The search covers 11 crystals of space group R-3. Target: an elastic constant C12 of 56.8 GPa, within 4.0 GPa. Each candidate is calculated in turn, with SevenNet-l3i5 in SevenNet. Earlier calculations give the formation energy of each candidate:

| candidate | formation energy (eV/atom) |
|---|---|
| Na2TaSbO6 | -2.1186 |
| Na2Ca6BiSbO12 | -2.2596 |
| Y2ScAlO6 | -3.3570 |
| CuGeO3 | -1.1141 |
| ScAl3O6 | -3.0373 |
| La2TiSnO6 | -2.7948 |
| ScAlIn2O6 | -2.3231 |
| ScInO3 | -2.5282 |
| ScAlO3 | -3.2152 |
| Al3GaS6 | -0.8959 |
| Li16Sb2N8O | -0.6064 |

For crystals of space group R-3, formation energy and elastic constant C12 tend to move in opposite directions. Earlier results show a higher formation energy mostly paired with a lower elastic constant C12. This steers the choice.

The opening candidate, Y2ScAlO6, yields 131.5 GPa. That is too high. The next candidate has a higher formation energy: Na2TaSbO6, at -2.1186 eV/atom. It gives 78.2 GPa. Too high. CuGeO3, with a higher formation energy of -1.1141 eV/atom, comes next. It yields 172.5 GPa. Against expectation, CuGeO3 moved the result away from the target. The formation energy does not explain everything. Since the value is too high, the next choice is Li16Sb2N8O, whose formation energy of -0.6064 eV/atom is higher. It yields 44.5 GPa. A straight line through the last two results points to a formation energy of roughly -0.6552 eV/atom. Among those left, Al3GaS6 is nearest with -0.8959 eV/atom. Its result is 54.8 GPa. This is the crystal that was looked for. The search took five runs.